The task is to find, among 14 crystals of four elements, one with a maximum zone-centre phonon frequency without LO shift of 251.16 cm⁻¹ to within 20.00 cm⁻¹. I run PET-OMat-S in UPET for one candidate after another. For each candidate, the mean nearest-neighbour distance from earlier calculations is:

<table>
<tr><th>candidate</th><th>mean nearest-neighbour distance (Å)</th></tr>
<tr><td>GaAuTeS (Pm)</td><td>2.489</td></tr>
<tr><td>Co2CuAg3Sn2 (Amm2)</td><td>2.676</td></tr>
<tr><td>Hf2NiPtSi4 (Pm)</td><td>2.517</td></tr>
<tr><td>Mg6Zn2GaN (P4/mmm)</td><td>2.437</td></tr>
<tr><td>MnGa2Pt4Re (R-3m)</td><td>2.642</td></tr>
<tr><td>AlGa2In3P6 (P3m1)</td><td>2.444</td></tr>
<tr><td>InB2AsP2 (P3m1)</td><td>2.107</td></tr>
<tr><td>PtRu3Si3Ge (Pm)</td><td>2.445</td></tr>
<tr><td>YNi2P2C (I4/mmm)</td><td>2.036</td></tr>
<tr><td>TiNiIr2Si4 (Pm)</td><td>2.356</td></tr>
<tr><td>Hf3Al2W3C4 (P-3m1)</td><td>2.293</td></tr>
<tr><td>ZrTi2CrN4 (P2/m)</td><td>2.134</td></tr>
<tr><td>MnFeCo9Pt (P3m1)</td><td>2.513</td></tr>
<tr><td>SrCdSn2P4 (I-4)</td><td>2.604</td></tr>
</table>

The choice follows what earlier results show for crystals of four elements, namely that the maximum zone-centre phonon frequency without LO shift tends to fall as the mean nearest-neighbour distance rises. I start with TiNiIr2Si4, which gives 428.86 cm⁻¹. Above the target. A crystal with a larger mean nearest-neighbour distance comes next, GaAuTeS with 2.489 Å, giving 315.56 cm⁻¹. From the last two results, a linear estimate puts the target at a mean nearest-neighbour distance of about 2.565 Å. Among the remaining crystals, SrCdSn2P4 is closest with 2.604 Å. It gives 324.58 cm⁻¹. The result for SrCdSn2P4 moved away from the target, against the rule of thumb, so the mean nearest-neighbour distance is not all that counts. I continue the search. To bring the value down, a candidate with a larger mean nearest-neighbour distance is taken: Co2CuAg3Sn2, at 2.676 Å. The result is 190.43 cm⁻¹. Drawing a straight line through the last two points, I expect the target near a mean nearest-neighbour distance of 2.643 Å. I take MnGa2Pt4Re, at 2.642 Å the nearest one left, and get 246.76 cm⁻¹. That matches the target of 251.16 cm⁻¹ within the tolerance, and I stop after five runs.